Finding the biaxial strain in the (001) plane that gives Si5Ge3 (Pmm2) a chosen volume per atom

The aim here is a volume per atom of 22.203 Å³ for Si5Ge3 (Pmm2), to within 0.050 Å³, by adjusting the biaxial strain in the (001) plane. Each trial is a calculation with PBEsol in GPAW 26.7.0. The calculations can only be carried out at a fixed set of settings, namely 0, +1.5, +3 and +4.5 %.

The search opens at 0 %, with a result of 21.103 Å³. With the current result too low, physics offers a clear hint: stretching a crystal usually gives it more volume. Following that hint, the search moves to +1.5 %, which gives 21.482 Å³. A linear estimate from the last two runs puts the target near +4.4 %. The nearest setting we can use is +4.5 %, and it yields 22.178 Å³. With this, the target of 22.203 Å³ is met within the tolerance, and no further runs are needed.